This search varies the pressure for YHF (half-Heusler). The target is a maximum zone-centre phonon frequency without LO shift of 1014 cm⁻¹, give or take 6 cm⁻¹. The calculations use r2SCAN in the unnamed code. Runs are possible only at 0, 4, 8 and 12 GPa.

We start at 0 GPa. The result is 969 cm⁻¹.

The first run sat at the edge of the available settings. Its value came out too low. All remaining candidates lie on one side, and 8 GPa is next. It yields 1053 cm⁻¹.

A straight line through the last two runs reaches the target at about 4.3 GPa. The nearest available setting is 4 GPa. It gives 1015 cm⁻¹.

This falls within the tolerance of the target value, 1014 cm⁻¹. The search ends after three runs.